Take 16 crystals that contain strontium. We're looking for a band gap of 4.45 eV, to within 0.20 eV. We compute one candidate at a time, with PBEsol in VASP.

For each candidate we already know the mean atomic mass. Here it is:

```
candidate           structure  mean atomic mass (u)
SrCdSiS4                 Ama2                    51
SrZrO3       cubic perovskite                    45
Sr2Sb3P                  Imm2                    95
SrTlF3       cubic perovskite                    70
Sr2BiSb2                 Immm                   126
SrTe                rock salt                   108
SrTe                  WC type                   108
SrCl2                fluorite                    53
Rb3Sr                   Fm-3m                    86
SrO                 rock salt                    52
Sr8Zr7HfO24               P-1                    48
Sr3SnO                  Pm-3m                    80
SrCl2                      Cm                    53
Sr2AlPd2               I4/mmm                    83
NaSrCl3                Pna2_1                    43
Sr2PbSe3                 Cmmm                   103
```

In crystals that contain strontium, earlier results link the two the other way round. A higher mean atomic mass mostly means a smaller band gap. We let that steer the choice.

For Sr2PbSe3, the band gap is 1.84 eV. That's our starting point. Too low. So next we want a lower mean atomic mass. That's SrTlF3, at 70 u. It gives 4.31 eV. This crystal fits. The search ends here.